# Selection of crystals of four elements by volume per atom

Among 11 crystals of four elements, one with a volume per atom of 31.13 Å³, within 0.70 Å³, was sought. Candidates were calculated one after another with PBE, using VASP. The mean atomic mass was already known for each candidate and is listed below.

```
candidate    structure  mean atomic mass (u)
La2CuAgAs4       P-4m2                  93.6
ZrMoH2O6           R-3                  28.5
Be3HgSeS3         P3m1                  50.3
ZrHfNb2O8         C222                  48.6
Si10GeSn8C          P1                  65.8
LaNiRhGe2       P4/nmm                  89.2
BaSrAs4O12        P2/m                  39.8
CaAl6Fe2Ag3     P6/mmm                  53.1
Al3Ga2InSb6         C2                  88.8
Cs2TlBiBr6      P4/mmm                 115.9
Cd3Sn3B2C2       P-6m2                  73.9
```

The choice of candidates followed earlier results for crystals of four elements, in which a higher mean atomic mass mostly came with a larger volume per atom. First, ZrMoH2O6 was taken, giving a volume per atom of 9.29 Å³. Too low. The search moved to a higher mean atomic mass and chose Al3Ga2InSb6, at 88.8 u, which gave 31.09 Å³. As this crystal met the target of 31.13 Å³, it was taken as the result of the search.